The formation energy of Al3InO6 (R3) as a function of share of Al replaced by Ga

The question here concerns Al3InO6 (R3): for what share of Al replaced by Ga is its formation energy equal to -2.57 eV/atom, within 0.04 eV/atom? I address it with PBE, as implemented in Quantum ESPRESSO. Calculations are available only at the following settings: 0, 33.3, 66.7 and 100 %.

The first run, at 33.3 %, gives -2.27 eV/atom. Being above the target, this result calls for a second run to establish the direction. At 100 % I obtain -1.71 eV/atom. The last step went the wrong way, so I turned to 0 %, on the other side. This gives -2.57 eV/atom. That is close enough to -2.57 eV/atom, and the search is complete.